## Matching a target longitudinal speed of sound within crystals of three elements

The search covers 16 crystals of three elements. The goal is a longitudinal speed of sound of 6.63 km/s within 0.20 km/s, calculated for each candidate in turn with SevenNet-l3i5 in SevenNet. The table below lists the mean atomic mass of every candidate, which is already known.

| candidate | structure | mean atomic mass (u) |
|---|---|---|
| Hf3Ti5N8 | P4/mmm | 55.4 |
| TaNb3N4 | P2_1/m | 64.5 |
| Al6CuW | P4/mmm | 51.2 |
| Gd2TeSe | R-3m | 130.3 |
| Mg3BN3 | P4/mmm | 18.0 |
| MgZn2Se3 | P3m1 | 65.3 |
| BSbO4 | I4_1/amd | 32.8 |
| Sc4GaN5 | I4/mmm | 32.0 |
| In3CuAu2 | P-3m1 | 133.7 |
| AgPt2Ir | C2/m | 172.6 |
| Ce2TiO6 | P-3m1 | 47.1 |
| YAlGa | Cmcm | 61.9 |
| RbKBr2 | P4/mmm | 71.1 |
| Al3Te2S | P-3m1 | 61.4 |
| SiCO4 | I4_1md | 17.3 |
| Al2Cu2Ag | R3m | 57.8 |

For crystals of three elements, previous calculations show that mean atomic mass and longitudinal speed of sound mostly move in opposite directions. A higher mean atomic mass thus points to a lower longitudinal speed of sound, and we choose accordingly.

For YAlGa, the first candidate, you obtain 4.50 km/s.

That is too low, so the next candidate has a lower mean atomic mass: Mg3BN3, with 18.0 u. It gives 8.04 km/s.

Joining the last two results by a straight line, you expect the target at a mean atomic mass of about 35.5 u. You pick BSbO4, at 32.8 u, and get 7.57 km/s.

A linear estimate from the last two results points to a mean atomic mass near 62.4 u. The closest remaining candidate is Al3Te2S (61.4 u), which yields 4.52 km/s.

From a linear estimate, the target sits at a mean atomic mass of about 41.6 u. Ce2TiO6, with 47.1 u, is the nearest candidate left and gives 6.56 km/s.

The value is close enough to 6.63 km/s, so this crystal is the answer.